Using r2SCAN in VASP, we look for the strain along [010] under uniaxial stress that brings the transverse strain of GaIn2Te2Se (Immm) to −0.501 %, with a tolerance of 0.060 %. The available settings are limited to -3, -1.5, +1.5 and +3 %.

We start at +3 % and get −0.634 %. Our current value is too low, and a crystal that is stretched in one direction usually shrinks across it. The search therefore moves to −1.5 %, which gives 0.353 %.

The results at −1.5 % and +3 % enclose the target, so +1.5 % comes next. It yields −0.328 %. Between the neighbouring settings +1.5 % and +3 %, the results bracket the target of −0.501 %, but neither lies within the tolerance. So no available setting works here. The nearest is +3 %, giving −0.634 %, and a straight line between the two results suggests the target would be met at about +2.3 %.